Among 14 crystals of two elements, we looked for one with a mean nearest-neighbour distance of 2.70 Å, within 0.04 Å. The mean nearest-neighbour distance was calculated with HISS in the unnamed code, candidate by candidate.

Each candidate came with a known mean atomic mass, shown below.

| candidate | mean atomic mass (u) |
|---|---|
| HfMo2 (cubic Laves) | 123.5 |
| GaN (rock salt) | 41.9 |
| ZnS (wurtzite) | 48.7 |
| TaP (rock salt) | 106.0 |
| PbS (rock salt) | 119.6 |
| Ti2N (rutile) | 36.6 |
| Mg2Ge3 (C2/m) | 53.3 |
| SnO2 (rutile) | 50.2 |
| BaSn5 (P6/mmm) | 121.8 |
| MgO (rock salt) | 20.2 |
| InAs (zinc blende) | 94.9 |
| PbSe (rock salt) | 143.1 |
| Hf2N (Pnnm) | 123.7 |
| TaN (rock salt) | 97.5 |

We relied on a trend seen in crystals of two elements. Where the mean atomic mass was higher, the mean nearest-neighbour distance was mostly larger too. The next candidate was picked on that basis.

A first calculation on GaN gave a mean nearest-neighbour distance of 2.09 Å.

This was too low. We picked TaP, with a higher mean atomic mass of 106.0 u. The result was 2.50 Å.

From the last two results, a straight line pointed to a mean atomic mass near 137.3 u. We took PbSe, whose mean atomic mass was 143.1 u. It gave 3.08 Å.

The linear estimate gave a mean atomic mass of about 118.8 u. PbS, at 119.6 u, was the nearest candidate left. Its result was 2.98 Å.

The target window for mean atomic mass was set at 106.0 u to 119.6 u. It followed from the earlier results and the rule that guided the search. No candidate left untried had a mean atomic mass inside it. The nearest value was TaP's, 2.50 Å. The search ended there.